Aim: among 9 crystals of space group Imm2, find one with a band gap of 1.874 eV, within 0.100 eV. Candidates are calculated one by one with PBE0 in VASP 6.6.1. Structures: relaxed with r2SCAN before these calculations. Each candidate's mean atomic mass is already available:

| candidate | mean atomic mass (u) |
|---|---|
| Ga2S3 | 47.13 |
| Mg5Te2Se2S | 56.67 |
| CdHg4S5 | 107.51 |
| Ga2Se3 | 75.27 |
| CdHg4Se5 | 130.96 |
| Cd2HgTe2Se | 126.60 |
| Cd5Te2Se2S | 100.73 |
| CdHg4Te5 | 155.28 |
| Cd3TeSeS | 95.98 |

Guide for the search: in crystals of space group Imm2, earlier results pair a higher mean atomic mass mostly with a smaller band gap.

Starting with Cd3TeSeS, the band gap comes out as 2.050 eV.

The result is too high. The next candidate is Cd5Te2Se2S, with a higher mean atomic mass of 100.73 u. It gives 1.930 eV.

The target was 1.874 eV, and this crystal meets it. Search stopped after two runs.